### Thickness of a film with (001) faces as a control on the mean nearest-neighbour distance of Au (fcc)

Calculations with PET-OMAD-S in UPET 0.3.1 are used to determine the thickness of a film with (001) faces at which Au (fcc) has a mean nearest-neighbour distance of 2.8594 Å, to within 0.0010 Å. No settings other than 4.1, 6.1, 8.2 and 10.2 Å were considered in the runs.

The first run, at 4.1 Å, gives 2.8428 Å. A value that is too low at the very end of the range leaves only one direction open. The search accordingly moves to 8.2 Å, where the result is 2.8589 Å. This meets the target of 2.8594 Å within the tolerance, which concludes the search after two runs.